To find the biaxial strain in the (001) plane giving SiSn3O8 (C2/m) a band gap of 2.63 eV (tolerance 0.01 eV), a series of LAK calculations was carried out in VASP. The crystal structures were relaxed beforehand with r2SCAN. Calculations are available only at -1, -0.5, 0, +0.5 and +1 %.

The initial calculation, at 0 %, returns 2.48 eV. As the result is too low and the direction is not yet known, a further run is made at +1 %. This gives 2.34 eV. A straight line through the last two runs reaches the target at about -1.07 %. The nearest available setting is -1 %, which gives 2.63 eV. This lies within the tolerance, so the search ends here.